Target: minimum direct gap of AlSb (zinc blende) equal to 2.57 eV (tolerance 0.05 eV). Varied: pressure. Method: HSEsol, VASP 6.6.1. The calculations use structures previously relaxed with PBEsol. Runs exist for 0, 2, 4 and 8 GPa only. Other settings are not covered.

At 4 GPa, the first calculation yields 2.88 eV. Too high. To find the direction, the next run is made at 0 GPa, giving 2.30 eV.

A straight line through the last two runs reaches the target at about 1.9 GPa. The nearest available setting is 2 GPa, which gives 2.60 eV. The result matches 2.57 eV within the tolerance. The search ends after three runs.